Matching a band gap within crystals that contain silicon

The goal is to find, among 9 crystals that contain silicon, one with a band gap of 4.454 eV ± 0.080 eV. Each candidate is calculated with rVV10 in the unnamed plane-wave code.

Earlier calculations give the following values of formation energy for the candidates.

```
candidate,structure,formation energy (eV/atom)
SiSe2,C222_1,-0.24
Pt2Si3Sn2C3,P3m1,0.10
Si5GeC4,R3m,-0.01
Cr2SiGeTe6,R3,-0.11
In2SiS3,P-1,-0.62
Si6GeSn2PbC6,Pm,0.30
SiH22C16Br6N2F2,P-1,-0.37
SiHCl2,P2_1/c,-0.86
Si3GeS8,I-42m,-0.63
```

The choice of candidate follows a trend seen in earlier results for crystals that contain silicon: a higher formation energy mostly comes with a smaller band gap. We start with SiH22C16Br6N2F2. Its band gap comes out as 2.053 eV. Since the value is too low, we choose SiHCl2, whose formation energy is lower at -0.86 eV/atom. The result is 4.400 eV. The search therefore ends here, with this crystal as the one sought.